### Finding the strain along [001] under uniaxial stress that gives Ga2CuPS2 (I-4m2) a wanted volume per atom

For Ga2CuPS2 (I-4m2), we look for the strain along [001] under uniaxial stress that brings the volume per atom to 19.381 Å³, within 0.020 Å³. Each setting is calculated with revTPSS, using VASP 6.6.1. Possible runs are restricted to the settings 0, +1.5, +3 and +4.5 %.

Run 1 is at 0 %. It gives 19.267 Å³. So far the result is too low. From physics we know that stretching a crystal usually gives it more volume. Following that, the next run is at +1.5 %, which gives 19.346 Å³. The change went the right way, so we go on to +4.5 %. The result is 19.521 Å³. The target lies between the results at +1.5 % and +4.5 %, so the next run is at +3 %, between them. It gives 19.432 Å³. Result: no setting found. Between +1.5 % and +3 % there is no further setting to try, and the target 19.381 Å³ lies between their results without either being within the tolerance. Closest: +1.5 %, 19.346 Å³. Estimated crossing by a straight line: about +2.1 %.